Finding the biaxial strain in the (0001) plane that gives Ga3PO7 (R3m) a chosen volume per atom

Using UPET with PET-OMAD-S, runs at several values of the biaxial strain in the (0001) plane are made until the volume per atom of Ga3PO7 (R3m) is within 0.020 Å³ of 11.284 Å³. Runs are available only at the following settings: 0, +1, +2 and +3 %.

The first calculation is done at +2 % and comes out at 11.399 Å³. The value so far is too high. Since stretching a crystal usually gives it more volume, the next setting to try is 0 %, and it gives 11.149 Å³. A straight line through the last two runs reaches the target at about +1.1 %. The nearest available setting is +1 %, which gives 11.274 Å³. That falls within the tolerance, which completes the search in three runs.

Here is the full list of runs, kept in the order in which they were made.

```
strain (%),volume per atom (Å³)
2,11.399
0,11.149
1,11.274
```